For Na2CO3 (C2/m), we searched for the biaxial strain in the (010) plane that brings the volume per atom to 11.263 Å³, allowing a deviation of 0.020 Å³, using PBEsol as implemented in GPAW 26.7.0. Runs are available at -1, 0, +1 and +2 % and at no other settings.

At +1 %, the starting point, the result is 11.600 Å³. The value so far is too high. Since stretching a crystal usually gives it more volume, the next run moved to −1 %, which gave 11.271 Å³. This meets the target of 11.263 Å³ within the tolerance, which concludes the search.